Finding a crystal with the right volume per atom among crystals of space group R-3m that contain sulfur

Our goal is to find, among 10 crystals of space group R-3m that contain sulfur, a crystal with a volume per atom of 18.0 Å³, to within 0.4 Å³. The volume per atom is calculated with PET-MAD-S 1.6 in UPET 0.3.1, one candidate at a time. We don't have to calculate the mean atomic mass. It is already known for all candidates:

| candidate | mean atomic mass (u) |
|---|---|
| MgPbS2 | 74 |
| KLuS2 | 70 |
| BeAu4S6 | 90 |
| RbBiS2 | 90 |
| TlBiS2 | 119 |
| Cd5TeS4 | 82 |
| NaBiS2 | 74 |
| ZnGeS2 | 51 |
| NaInS2 | 50 |
| Ni3SnPbS2 | 81 |

Earlier results for crystals of space group R-3m that contain sulfur show that those with a higher mean atomic mass mostly have a larger volume per atom, and we use this to guide the choice.

We begin with MgPbS2. The calculation gives 22.1 Å³.

The result exceeds the target. The next choice, ZnGeS2, has a lower mean atomic mass of 51 u and gives 18.0 Å³.

This result is close enough to 18.0 Å³, which makes it the crystal we were after.